Finding the pressure that gives PtPb4 (P4/nbm) a target lattice parameter a

Which pressure gives PtPb4 (P4/nbm) a lattice parameter a of 6.69 Å, within 0.01 Å? We address this with PBEsol calculations in VASP. Calculations are available only at 0, 1.5, 3, 4.5 and 6 GPa.

We start at 3 GPa. This gives 6.65 Å. The current result is too low. It is known that pressure usually shortens the lattice parameters. This points to 1.5 GPa, which yields 6.69 Å. The target, 6.69 Å, is thus met within the tolerance. In total the search took two runs.